Finding the strain along [0001] under uniaxial stress that sets the volume per atom of InP (wurtzite)

The target is a volume per atom of 26.835 Å³ for InP (wurtzite), with a tolerance of 0.020 Å³. The strain along [0001] under uniaxial stress is varied, and each setting is calculated with GFN1-xTB in tblite 0.8.0. Only the values -1, 0, +1 and +2 % can be sampled in the calculations.

A first run at -1 % yields 26.593 Å³.

The last value was too low. It is known that stretching a crystal usually gives it more volume. This points to +1 % as the next setting. The run gave 26.831 Å³. This result lies close enough to the target of 26.835 Å³. The search stops after two runs.